## Selecting by mean nearest-neighbour distance from a set of crystals that contain platinum

Calculations with PBEsol in the unnamed code, one candidate at a time, are used to find which of 11 crystals that contain platinum has a mean nearest-neighbour distance of 2.60 Å, within 0.01 Å. We already know the mean atomic mass of all candidates:

```
candidate      structure  mean atomic mass (u)
Pt5Si3Ge2         P4/mmm                   120
PtRu              P4/nmm                   148
Al2PtW            P4/mmm                   108
MnGaPt          P6_3/mmc                   107
PdPtSi4             Fdd2                    69
Pt4SiGe             C2/m                   147
PtRu3               Imm2                   125
Cu2Pt          CdI2 type                   107
Ti2Al2Cu2PdPt      P-4m2                    72
Cu2PtW            P4/mmm                   127
Co3Ni8Pt            C2/m                    70
```

For crystals that contain platinum, earlier results suggest that the mean nearest-neighbour distance tends to be larger when the mean atomic mass is higher. We let this guide the search.

Starting with Cu2Pt, we find a mean nearest-neighbour distance of 2.54 Å. We are below the target, so we move to PtRu3, with a higher mean atomic mass of 125 u. Its result is 2.64 Å. Drawing a straight line through the last two points, we expect the target near a mean atomic mass of 118 u. The closest remaining candidate is Pt5Si3Ge2, at 120 u, which yields 2.60 Å. Pt5Si3Ge2 meets the target with 2.60 Å, after three runs.